The target is a band gap of 2.64 eV for GaIn3O6 (R3), to within 0.02 eV. Runs with HSE06@PBE in GPAW 26.7.0 at different values of the biaxial strain in the (0001) plane are used to locate it. Before these calculations, all structures were relaxed with PBEsol. The available settings for this search are -1, 0, +1 and +2 %, so the answer has to be taken from these alone.

The first run, at +1 %, gives 2.79 eV. The value is above the target. Since one run alone does not indicate the direction, we try −1 %, which gives 3.02 eV.

A straight line through the last two runs reaches the target at about +2.3 %. The nearest available setting is +2 %, which gives 2.65 eV. This is within the tolerance, and the search ends with three runs in total.